To find a crystal with an elastic constant C44 of 36.5 GPa within 2.0 GPa among 12 crystals of four elements, candidates are calculated one after another with PBE in VASP 6.6.1. Values of the mean nearest-neighbour distance, known from earlier calculations, are given for each candidate in the table below.

| candidate | structure | mean nearest-neighbour distance (Å) |
|---|---|---|
| Fe2SnPbO6 | R3 | 2.023 |
| K2NaYF6 | Fm-3m | 2.373 |
| ScAl2GaO6 | P-3m1 | 1.920 |
| SrLi3InTe4 | P-43m | 2.898 |
| CsRb3H2Br2 | I4/mmm | 3.378 |
| Ga4SbAsP2 | R3m | 2.438 |
| ScInPN | P3m1 | 2.282 |
| GaInBi2O6 | P-6m2 | 2.118 |
| MgZn2HgS4 | P3m1 | 2.411 |
| Al2Ga4As3P3 | P3m1 | 2.421 |
| Al2GaIn2As5 | R3m | 2.529 |
| Al3SbPN | P3m1 | 2.194 |

Within crystals of four elements, those with a larger mean nearest-neighbour distance have mostly shown a lower elastic constant C44 in earlier results, and the selection follows this rule. Al2GaIn2As5 comes first and gives 28.1 GPa. With the result below the target, the search moves to a smaller mean nearest-neighbour distance and takes Al2Ga4As3P3 (2.421 Å), which gives 35.8 GPa. This crystal is the one sought, which ends the search after two runs.